This search looks for the biaxial strain in its plane at which the mean nearest-neighbour distance of W3MoSe8 (single layer) comes to 2.5567 Å, within 0.0010 Å, using SevenNet-l3i5 in SevenNet. The available runs cover 0, +1, +2 and +3 % and no other settings.

The first run, at 0 %, gives 2.5505 Å. The value so far is too low. Since stretching a crystal usually moves its atoms apart, the search moves to +1 %, which gives 2.5567 Å. The target of 2.5567 Å is met within the tolerance, so no further run is needed.